**Finding the biaxial strain in the (0001) plane that brings GaInO3 (R3c) to a chosen minimum direct gap**

This search asks which biaxial strain in the (0001) plane gives GaInO3 (R3c) a minimum direct gap of 3.869 eV, to within 0.030 eV. Each step is a GLLB-SC calculation in GPAW. A prior relaxation with PBEsol fixes the crystal structures used here. Each candidate setting must come from this list: -3, -1.5, 0, +1.5 and +3 %.

We start at 0 % and obtain 3.723 eV. Too low. To find the direction, we add a run at +3 % and obtain 3.266 eV. Drawing a straight line through the two latest points puts the target near -1.0 %. At -1.5 %, the nearest setting we can use, the value is 3.856 eV. This one is within the tolerance, and the search finishes.